The lattice parameter a of BeO (wurtzite) depends on the pressure. Which pressure gives 2.66 Å, within 0.01 Å? PBEsol calculations in VASP are used to find out. Runs are available only at 0, 5, 10 and 20 GPa.

First run: 5 GPa, giving 2.68 Å.

So far the value is too high. The search moves to 20 GPa because pressure usually shortens the lattice parameters. Result: 2.63 Å.

A linear estimate from the last two runs puts the target at about 11.0 GPa. The next run is at 10 GPa, the nearest setting. Result: 2.66 Å.

This is within the tolerance. The search ends.